A search was undertaken among 10 tin-doped crystals for a substitution energy of 0.542 eV, within 0.050 eV. Candidates are treated individually, with MACE-MPA-0 in MACE.

Earlier calculations give the following values of the change in volume per atom for the candidates.

```
candidate      crystal structure                                                             defect  change in volume (%)
In2SbP                       R3m                                         Sn-doped, cell of 28 atoms                 −0.04
AlCo2Si2                   P-3m1                                         Sn-doped, cell of 45 atoms                  1.27
Th2SbN2                   I4/mmm  Sn-doped, −2% biaxial strain in the (001) plane, cell of 25 atoms                  0.61
GaIn3O6                       R3                                         Sn-doped, cell of 40 atoms                  0.10
Cs2AlAgCl6                 Fm-3m                                         Sn-doped, cell of 40 atoms                  5.74
Al4Ga2Sb3As2P                 Pm                                         Sn-doped, cell of 24 atoms                  1.78
TiNbAl6                   P4/mmm                                         Sn-doped, cell of 32 atoms                  1.38
Al2In4Sb3As3                P3m1                                         Sn-doped, cell of 36 atoms                  0.19
GaBP2                      P-4m2                                         Sn-doped, cell of 32 atoms                  1.74
Al3Ga3AsP5                    Cm                                         Sn-doped, cell of 24 atoms                  1.67
```

Earlier results for tin-doped crystals show that those with a larger change in volume per atom mostly have a higher substitution energy, and this guides the choice of candidates.

The search started from Sn-doped Al3Ga3AsP5, for which the calculated substitution energy is 1.235 eV. Since the value exceeds the target, the next candidate was chosen with a smaller change in volume per atom. This is Sn-doped In2SbP, at −0.04 %, and the result was 0.421 eV. A linear estimate from the last two results suggests a change in volume per atom of roughly 0.21 %. The closest remaining candidate is Sn-doped Al2In4Sb3As3, with 0.19 %, whose calculation yielded 0.546 eV. The search ends with Sn-doped Al2In4Sb3As3, whose value of 0.546 eV satisfies the target of 0.542 eV. In total, three runs were required.